This entry searches for the share of N replaced by As at which the volume per atom of AlN (wurtzite) is 19.7 Å³, allowing 0.6 Å³. PBEsol calculations in VASP 6.6.1 supply the values. The setup allows runs at 0, 16.7, 50, 83.3 and 100 %, with no settings in between or beyond these.

At 50 % the result is 15.4 Å³.

The value is too low, but one point does not show the direction. I try 0 % next, which gives 10.5 Å³.

A straight line through the last two runs reaches the target at about 94 %. The nearest available setting is 100 %, which gives 22.9 Å³.

From the last two runs, a linear estimate gives 74 %. The closest setting available is 83.3 %, and it gives 20.1 Å³.

This meets the target of 19.7 Å³ within the tolerance, which ends the search.

For reference, here are all of these runs in the order they were carried out.

```
share replaced (%)  volume per atom (Å³)
50                                  15.4
0                                   10.5
100                                 22.9
83.3                                20.1
```